Which of the films with (110) faces that contain sulfur reaches the wanted band gap

This workflow searches 9 films with (110) faces that contain sulfur for one whose band gap equals 2.8 eV to within 0.1 eV, calculating candidates one after another with PBE in VASP 6.6.1. The following table gives the mean nearest-neighbour distance of the candidates, taken from calculations made earlier.

```
candidate,crystal structure,film,mean nearest-neighbour distance (Å)
HfReTe2S2(110),Imm2,10.5 Å,2.5190
ZnS(110),zinc blende,3.8 Å,2.2658
GaCuS2(110),I-42d,5.7 Å,2.2514
Mg2SO(110),P4/mmm,9.7 Å,2.2389
Zn3SO2(110),Cmc2_1,15.5 Å,2.0428
MgSnS2(110),P4/mmm,8.4 Å,2.6480
Hg3TeS2(110),–,"7 Å, S at the surface",2.6559
CdS(110),zinc blende,6.3 Å,2.5101
Pb2TeS(110),P4/mmm,6.3 Å,2.8675
```

Since, among films with (110) faces that contain sulfur, the band gap has mostly been smaller where the mean nearest-neighbour distance is larger, the workflow takes this into account when choosing the next candidate.

The first calculation, for CdS(110), yields 1.8 eV.

The result falls short of the target, so the search moves to ZnS(110), whose mean nearest-neighbour distance of 2.2658 Å is smaller. It gives 2.8 eV.

This crystal satisfies the target within the tolerance, which ends the search after two runs.